Finding the biaxial strain in the (110) plane at which CoPt3 (Cu3Au type) reaches a target maximum lasting d-shell moment

We sought the biaxial strain in the (110) plane at which the maximum lasting d-shell moment of CoPt3 (Cu3Au type) reaches 1.636 μB, within 0.004 μB, using PBEsol+DMFT calculations in w2dynamics. Each structure had been relaxed with PBEsol before the present calculations. The calculations assume a paramagnet at 600 K. Only the settings -1, 0, +1 and +2 % are accessible in the present set of runs.

A first calculation at 0 % results in 1.661 μB. Being too high, the result alone does not indicate the way to go, so we tried +2 % next and obtained 1.715 μB.

Linear estimation from the last two results places the target near -0.9 %, so we ran -1 %, which yields 1.635 μB. This lies within the tolerance, and the search for 1.636 μB ended after three runs.